Finding the biaxial strain in the (11-20) plane that gives MgO (wurtzite) a chosen volume per atom

Our goal is a volume per atom of 12.481 Å³ for MgO (wurtzite), within 0.020 Å³, and the setting we can change is the biaxial strain in the (11-20) plane. We find it by running PET-OMat-S calculations in UPET. To answer this, we work with a short list of settings: 0, +1, +2 and +3 %. No other settings can be used for the runs.

Our first calculation is at +1 %, and the result is 12.338 Å³. The value so far is too low. We know that stretching a crystal usually gives it more volume, so the next setting should lie on the side this points to. We try +2 %, which gives 12.485 Å³. We have reached 12.481 Å³ within the tolerance, and the search ends here. To hit 12.481 Å³ exactly, we would need a setting of about +1.97 %, as an interpolation between the runs shows.